At what biaxial strain in the (0001) plane does the density of LaIn2BiO6 (P-3m1) come to 7.39 g/cm³? A result within 0.01 g/cm³ is accepted, and each run is made with PBEsol in VASP. It is assumed that runs are possible at -2.4, -1.6, -0.8 and 0 % and at no other settings.

A first run is made at 0 %, and a value of 7.30 g/cm³ is obtained. It is known that stretching a crystal usually lowers its density. With the current value too low, the setting is therefore moved to -1.6 %, and 7.39 g/cm³ is obtained. The required value, 7.39 g/cm³, is reproduced within the tolerance, and the search is concluded.